## Finding a crystal with a set band gap among crystals of three elements

Goal: find, among 10 crystals of three elements, a crystal whose band gap is 2.80 eV give or take 0.10 eV. Method: HISS, code: unnamed code, one crystal per run. We did not relax the structures again here. They come from an earlier relaxation with r2SCAN.

Each candidate's mean atomic mass is known in advance and given below.

| candidate | structure | mean atomic mass (u) |
|---|---|---|
| BaPdAs | P-6m2 | 106 |
| ZnSnO3 | R-3 | 46 |
| CuSbS2 | Pnma | 62 |
| NiCu2Pt | P4/mmm | 95 |
| NaTaO2 | P6_3/mmc | 59 |
| ZnMoN2 | P-6m2 | 47 |
| Ti2N2O | I4/mmm | 28 |
| MgZn2N2 | P-3m1 | 37 |
| In3CoNi2 | Cmmm | 87 |
| BaRh2As2 | I4/mmm | 99 |

Earlier results for crystals of three elements show that those with a higher mean atomic mass mostly have a smaller band gap. We use this to guide the choice among the candidates.

1. We begin with BaPdAs and obtain 0.00 eV.
2. The result is below the target. We move to a lower mean atomic mass and pick NaTaO2 (59 u), which gives 2.77 eV.

This is within the tolerance, so the search ends with this crystal after two runs.